## Selecting from crystals of space group Cm on the basis of effective hole mass

To find which of 14 crystals of space group Cm reaches an effective hole mass of 1.93 mₑ within 0.07 mₑ, calculations with PBEsol in GPAW 26.7.0 are made candidate by candidate.

For each candidate, earlier calculations give the minimum direct gap shown in the table.

```
candidate    minimum direct gap (eV)
Na3Cu5O4                         0.9
Zn3CdTe4                         1.0
MgZnCdO3                         0.8
YAs3O8                           1.9
Al2In3SbAs4                      0.3
Bi3SbTe3S3                       0.6
Zn2Cd2SeS3                       1.2
Ag2HgSiTe3S                      0.3
Al6Sb3As2P                       0.4
Zn2Al3InO8                       2.2
Al5InAs3P3                       1.6
ScSbTe2Se                        0.3
B2SbAs                           0.6
Mg3Cd3Se2S4                      0.6
```

For crystals of space group Cm, earlier results indicate that the effective hole mass is mostly larger where the minimum direct gap is larger. The search uses this as a guide.

First comes Al6Sb3As2P, with an effective hole mass of 0.21 mₑ.

That is too low, so a crystal with a larger minimum direct gap comes next: Zn2Al3InO8, whose minimum direct gap is 2.2 eV. It gives 1.93 mₑ.

Since this is within the tolerance of the target value, this crystal is the one that was looked for, found after two runs.